We ask at which share of Cr replaced by Al the density of Cr2CdS4 (spinel) reaches 4.191 g/cm³, within 0.030 g/cm³, and answer with r2SCAN+rVV10 calculations in the unnamed code. We treat the settings as a discrete list: 0, 25, 50, 75 and 100 %. A run at any value outside this list is not possible.

A first calculation at 25 % gives 4.099 g/cm³.

That is too low, and one run does not show which way to go, so we try 0 %. It gives 4.257 g/cm³. The search ends without a match. Between the neighbouring settings 0 % and 25 % the result crosses 4.191 g/cm³, yet both miss the tolerance. 0 % gives the nearest value, 4.257 g/cm³, and the crossing lies at about 10 % by linear interpolation.